Using GFN1-xTB in tblite, we look for a crystal with a density of 4.43 g/cm³, within 0.10 g/cm³, among 10 crystals of space group P3m1. The candidates are calculated one by one. Before starting, here is the mean atomic mass of every candidate:

| candidate | mean atomic mass (u) |
|---|---|
| GeSn5 | 111 |
| Al3GaAs2P2 | 45 |
| Si4Ge7Sn | 62 |
| Si6Ge3Pb2C5 | 54 |
| Al2In2AsP3 | 56 |
| Si9Ge2PbC12 | 31 |
| NbWMo2S8 | 60 |
| W2Mo2TeS7 | 76 |
| Ga5BAs6 | 67 |
| SiC7 | 14 |

To choose the next candidate, we use a trend seen in earlier results for crystals of space group P3m1: those with a higher mean atomic mass mostly have a higher density.

Starting with Ga5BAs6, we get a density of 5.05 g/cm³. That is too high, so the next candidate should have a lower mean atomic mass: Si6Ge3Pb2C5, with 54 u. It gives 5.35 g/cm³. With Si6Ge3Pb2C5, the result moved the wrong way. The rule of thumb does not always hold, so other things besides the mean atomic mass matter. The search continues. We need a lower result, which points to a lower mean atomic mass. Si9Ge2PbC12, with 31 u, gives 4.39 g/cm³. This is within the tolerance, so this crystal is the one we were looking for.